Which of 8 films that contain palladium has a net spin moment per atom of 0.64 μB, within 0.03 μB? We calculated the net spin moment per atom one candidate at a time with PBE in Quantum ESPRESSO.

From earlier calculations, the candidates have the following values of density of states near the Fermi level.

```
candidate	crystal structure	film	DOS within 0.2 eV of the Fermi level (states/eV per atom)
FeCo2Ni2Pd(001)	–	12 Å, Pd at the surface	1.1
Ni3Pd(111)	–	8 Å, Ni at the surface	1.8
Co5Pd2(0001)	–	14 Å, Pd at the surface	1.1
CoPd(11-20)	R-3m	4.0 Å	1.6
NiPdPt2(110)	Pmmm	8.9 Å	1.7
Ni5Pd(100)	C2/m	18.6 Å	1.8
CoNi3PdPt(100)	–	13 Å, Pd at the surface	1.4
CoNiPd(100)	I4mm	3.9 Å	1.4
```

The choice is guided by earlier results for films that contain palladium, in which a higher density of states near the Fermi level mostly came with a smaller net spin moment per atom. The search began with CoPd(11-20), with a result of 1.18 μB. Since the result is too high, we chose Ni3Pd(111), whose density of states near the Fermi level is higher at 1.8 states/eV per atom, and obtained 0.63 μB. With this the target of 0.64 μB is met within the tolerance, and this crystal is the answer.